The mean nearest-neighbour distance of HfRhGe (P-62m) as a function of biaxial strain in the (0001) plane

At which biaxial strain in the (0001) plane does the mean nearest-neighbour distance of HfRhGe (P-62m) come to 2.6208 Å, to within 0.0010 Å? This question is addressed through PET-OMat-S calculations carried out in UPET 0.3.1. It should be noted that results can be obtained only at -3, -2, -1 and 0 %.

The initial run was made at 0 % and produced 2.6275 Å. It is established that stretching a crystal usually moves its atoms apart. Given that the value so far is too high, the next setting to examine is −2 %, and its result is 2.6089 Å. On a straight-line estimate through the last two results, the target lies at about −0.7 %. The next run was therefore made at −1 %, the nearest possible setting, and gave 2.6207 Å. This value agrees with the target of 2.6208 Å within the tolerance, and the search ends here.